Share of Zn replaced by Cd as a control of the lattice parameter a in Mg4Zn3O7 (C2/m)

For Mg4Zn3O7 (C2/m), we seek the share of Zn replaced by Cd giving a lattice parameter a of 9.84 Å, with a tolerance of 0.02 Å, from SevenNet-l3i5 calculations carried out in SevenNet 0.13.0. Calculations are available only at 0, 33.3, 66.7 and 100 %.

Starting at 66.7 %, we obtain 10.05 Å. This is above the target, and a single run does not show which way to move, so a second run is made at 0 %. It gives 9.62 Å.

From the last two runs, a linear estimate puts the target at about 34 %. The closest available setting is 33.3 %, which gives 9.85 Å. The target of 9.84 Å is thus met within the tolerance, and the search stops here.